Goal: among 16 crystals that contain magnesium, a crystal with a minimum direct gap of 3.03 eV (within 0.20 eV). Each candidate was run singly with PBE in CP2K. Geometry: relaxed with PBEsol prior to the calculations recorded here. Listed below is the mean atomic mass of each candidate, known in advance.

\begin{tabular}{lr}
\hline
candidate & mean atomic mass (u) \\
\hline
Mg6SiO8 (P6\_3mc) & 20.13 \\
MgZn7O8 (Pm) & 38.12 \\
MgZrN2 (Ima2) & 35.89 \\
MgGeO3 (C2/m) & 28.99 \\
MgZn6O7 (C2/m) & 37.76 \\
Mg2SeS (Cm) & 39.91 \\
Mg5ZnO6 (C2/m) & 23.57 \\
Mg2Zn3SeS4 (R3m) & 45.20 \\
MgSc2ZrO6 (P2\_1/c) & 30.14 \\
Mg3ZnO4 (Pmm2) & 25.29 \\
Mg3Cd5O8 (P3m1) & 47.68 \\
MgZnO2 (Cm) & 30.42 \\
SrMgTi2O6 (P4mm) & 30.37 \\
Mg2Cd3O5 (Imm2) & 46.58 \\
Mg2SiO4 (Imma) & 20.10 \\
SrCaMg4Bi4 (P2/m) & 106.08 \\
\hline
\end{tabular}

Guide for the choice: in earlier results for crystals that contain magnesium, those with a higher mean atomic mass mostly had a smaller minimum direct gap.

1. Run 1 was on MgZrN2. The minimum direct gap came to 0.34 eV.
2. To bring the value up toward the target, a lower mean atomic mass was tried: Mg2SiO4, at 20.10 u, which gave 4.75 eV.
3. Fitting a straight line to the last two results pointed to a mean atomic mass of about 26.26 u. Next was Mg3ZnO4, with 25.29 u, the nearest available. Result: 2.90 eV.

That matched the target of 3.03 eV within the tolerance, and the search among crystals stopped here.